Using VASP with PBE, several runs were made to find the strain along [100] under uniaxial stress at which TiWO4 (Cmmm) has a density of 7.32 g/cm³, allowing a difference of 0.01 g/cm³. It should be kept in mind that runs are possible only at 0, +1.5, +3 and +4.5 %.

At 0 %, the first calculation gives 7.38 g/cm³.

At this stage the value is too high. Since stretching a crystal usually lowers its density, the search moved to +3 %, and the calculation there gave 7.24 g/cm³.

A linear estimate from the last two runs gives about +1.3 %. The next run is therefore made at +1.5 %, the nearest available setting, and gives 7.31 g/cm³.

This meets the target of 7.32 g/cm³ within the tolerance, and the search ends.